At which biaxial strain in the (010) plane does the volume per atom of WMo2Si6 (C222) come to 13.85 Å³, within 0.03 Å³? The question is addressed by calculations with PBEsol, carried out in Quantum ESPRESSO. Calculations are available only at 0, +1, +2 and +3 %, so the question can be answered only for these settings.

For the first run, at 0 %, the value obtained is 13.23 Å³. As the result is too low and stretching a crystal usually gives it more volume, the search moves to +2 %. That run gives 13.65 Å³.

Drawing a straight line through the two most recent results puts the target near +3.0 %. The closest setting that can be used, +3 %, yields 13.87 Å³. That value is acceptable, and the search is complete.